The aim was to find the pressure for which Bi2Se3 (Pnma) has a density of 8.971 g/cm³, to a tolerance of 0.030 g/cm³. Calculations were carried out with GFN1-xTB in tblite 0.8.0. Runs are available at 0, 1.5, 3 and 6 GPa and at no other settings.

The first run was performed at 0 GPa and gave 8.648 g/cm³. The value obtained so far was too low. Since pressure raises the density, the next run used 1.5 GPa, which gave 8.826 g/cm³. From a linear estimate through the last two runs, the target should be reached at roughly 2.7 GPa. At 3 GPa, the closest accessible setting, the value was 8.989 g/cm³. With this value inside the tolerance, the search was concluded.